### Finding a crystal with a chosen shear modulus among crystals that contain phosphorus

Calculations with PBE+D3 in SIESTA 5.4.2, one candidate at a time, are used to find which of 10 crystals that contain phosphorus has a shear modulus of 49.53 GPa, within 3.00 GPa. The table below lists the mean nearest-neighbour distance for each candidate, taken from earlier calculations.

| candidate | mean nearest-neighbour distance (Å) |
|---|---|
| Al3As2P (Imm2) | 2.4143 |
| GaP (zinc blende) | 2.3819 |
| B2PN (Cm) | 1.6219 |
| Mg2PI (R3m) | 2.5642 |
| B2PN (Amm2) | 1.5736 |
| Mg2PBr (R3m) | 2.5121 |
| In4As3P (P-43m) | 2.6209 |
| Mg2PCl (R3m) | 2.4821 |
| Mg3AsP (Pmm2) | 2.6185 |
| Ga4AsP3 (P-43m) | 2.4012 |

We can be guided by a trend seen before in crystals that contain phosphorus: those with a larger mean nearest-neighbour distance mostly have a lower shear modulus.

A calculation for In4As3P comes first and yields 25.57 GPa.

The result is below the target. The next candidate should have a smaller mean nearest-neighbour distance, so we take GaP (2.3819 Å) and obtain 50.18 GPa.

This is the crystal we were looking for, so the search ends after two runs.